We look for the biaxial strain in the (0001) plane that gives MoB2 (P6/mmm) a density of 7.12 g/cm³, to within 0.01 g/cm³, using BLYP in Quantum ESPRESSO. The only settings we can calculate are -3, -2, -1 and 0 %.

At -3 % the calculation returns 7.36 g/cm³. We know that stretching a crystal usually lowers its density. With the value too high, the next setting is -1 %, and it returns 7.19 g/cm³. A straight line through the last two runs reaches the target at about -0.2 %. The nearest available setting is 0 %, and it gives 7.11 g/cm³. That is within the tolerance. The search takes three runs in total.